At which biaxial strain in the (001) plane does the band gap of SiGeO4 (Cmmm) come to 2.737 eV, within a tolerance of 0.010 eV? Calculations with PBE, carried out in Quantum ESPRESSO, are used to answer this. Runs were possible at -0.8, 0, +0.8 and +1.6 % only, and the discussion below is confined to these settings.

At +0.8 %, the initial calculation yields a value of 2.652 eV. The result is too low. Since one run alone does not indicate the direction in which to proceed, a further calculation follows at +1.6 %, which yields 2.578 eV.

Linear estimation from the two latest runs suggests a setting of about -0.12 %. The nearest available choice, 0 %, is calculated next and yields 2.736 eV. With this result, the target of 2.737 eV is met within the tolerance, and the search concludes after three runs.